Objective: find the thickness of a film with (10-10) faces at which the minimum direct gap of MgTe (wurtzite) reaches 2.45 eV within 0.02 eV. Each run is a PBEsol calculation in VASP 6.6.1. Runs are available only at the following settings: 4, 7.9, 11.9 and 15.8 Å.

Run 1, at 4 Å: 2.87 eV.

Run 1 was made at an extreme setting, and its result was too high. The search therefore continues on one side only, with 7.9 Å. Result: 2.48 eV.

The target has not yet been reached in the direction of the last step, so the setting is moved further, to 11.9 Å. Result: 2.44 eV.

The tolerance is met. No further runs are made.